Among 9 crystals of space group I-42m, which one has a density of states near the Fermi level of 0.331 states/eV per atom, within 0.010 states/eV per atom? To answer this, we calculate the density of states near the Fermi level with PBE in the unnamed code, one candidate after another.

Earlier calculations give the volume per atom for every candidate. The following table lists them.

```
candidate	volume per atom (Å³)
BaSrRu2O6	12.808
SrCaRu2O6	12.045
SrRu2PbO6	12.503
NiPb3P4	26.136
Cu3SbSe4	23.399
FeCu2GeS4	18.783
AlFe6AsN2	10.453
AlFe6PN2	10.151
SrNb2PbO6	13.470
```

The choice is guided by a trend. For crystals of space group I-42m, those with a larger volume per atom mostly show a lower density of states near the Fermi level.

A first calculation, for SrRu2PbO6, gives a density of states near the Fermi level of 0.487 states/eV per atom.

Too high. We move to a larger volume per atom and select FeCu2GeS4, with 18.783 Å³. There the value is 0.238 states/eV per atom.

The result lies below the target. We therefore turn to a crystal with a smaller volume per atom: SrNb2PbO6, at 13.470 Å³. Its value is 0.330 states/eV per atom.

The result matches the target of 0.331 states/eV per atom. This crystal is the one sought.